**ZnCu2 (I4/mmm): setting the minimum optical phonon frequency by means of biaxial strain in the (001) plane**

The question addressed here is which biaxial strain in the (001) plane gives ZnCu2 (I4/mmm) a minimum optical phonon frequency of 169.8 cm⁻¹, with a tolerance of 0.6 cm⁻¹. The answer is obtained from PBE calculations in SIESTA 5.4.2. Runs can be carried out at -1, 0, +1 and +2 % only.

The first run, at +1 %, gives 175.2 cm⁻¹. The target has been exceeded. A second point is needed to determine the direction, so a run at -1 % follows, giving 168.0 cm⁻¹. Since the results at -1 % and +1 % bracket the target, a run at the intermediate setting 0 % follows, yielding 170.1 cm⁻¹. The result matches the target within the tolerance, and the workflow stops after three runs. Interpolation between the calculated points places the exact value of 169.8 cm⁻¹ at approximately -0.14 %.

All runs discussed in this section are collected in the following table, ordered as they were made.

```
strain (%)  min. optical phonon at Γ (cm⁻¹)
1                                     175.2
-1                                    168.0
0                                     170.1
```